# Notes on strain along [100] under uniaxial stress and the target minimum optical phonon frequency of TiO2 (P4_2/mnm)

Target: a minimum optical phonon frequency of 87.0 cm⁻¹ for TiO2 (P4_2/mnm), within 0.6 cm⁻¹. To get there, the strain along [100] under uniaxial stress is changed and each run is calculated in VASP with PBEsol. The available settings are -2, -1, +1 and +2 %, and no others can be run.

The first setting tried is -1 %, which gives 85.6 cm⁻¹. With the value below target, the next run goes to +1 % to see the trend. It gives 78.6 cm⁻¹. That step made things worse, so the search turns round to -2 %. Result: 87.2 cm⁻¹. Target reached, and the search ends after three runs. Between the runs, the exact value of 87.0 cm⁻¹ would be hit at roughly -1.87 %.

For reference, here is the full list of runs so far, oldest first.

| strain (%) | min. optical phonon at Γ (cm⁻¹) |
|---|---|
| -1 | 85.6 |
| 1 | 78.6 |
| -2 | 87.2 |